To establish the share of Si replaced by Ge that gives CoSi2 (fluorite) a Young's modulus of 145.95 GPa (tolerance 4.00 GPa), a series of PET-OMat-S calculations was performed with UPET. Runs are available at 0, 25, 50, 75 and 100 % and at no other settings.

We began at 100 %, which yielded 120.48 GPa. An extreme setting was used for the first run, and its value fell short of the target. The remaining candidates therefore all lay to one side of it. Moving to 50 % gave 144.36 GPa. The result is within the tolerance, and no further runs were needed. In total the search took two runs.